A target volume per atom among crystals of space group I-4m2

The search asks which of 11 crystals of space group I-4m2 has a volume per atom of 26.15 Å³, within 0.80 Å³. The volume per atom is calculated with PBE in VASP, one candidate at a time. Before any calculation of the target property, the mean atomic mass of every candidate was already available, as listed below.

```
candidate  mean atomic mass (u)
Cd3Hg2Se5                   113
BaTe                        132
AlGa2As3                     65
Ga3AsN2                      52
Mg2CdS3                      43
BeCdS4                       42
InP                          73
AgPtTe2                     140
InAs                         95
BF                           15
Cd3Te2Se                    112
```

For crystals of space group I-4m2, earlier results show that the mean atomic mass and the volume per atom mostly rise together, with a higher mean atomic mass usually meaning a larger volume per atom. This pattern guided which candidates were tried. The search begins with Ga3AsN2, and the calculation gives 15.13 Å³. To bring the value up, the search turns to InAs, which has a higher mean atomic mass of 95 u. Its result is 29.58 Å³. A straight line through the last two results puts the target at a mean atomic mass of about 85 u. Of the candidates left, InP comes closest, with 73 u, and gives 26.46 Å³. This crystal is therefore the one the search was looking for, found after three runs.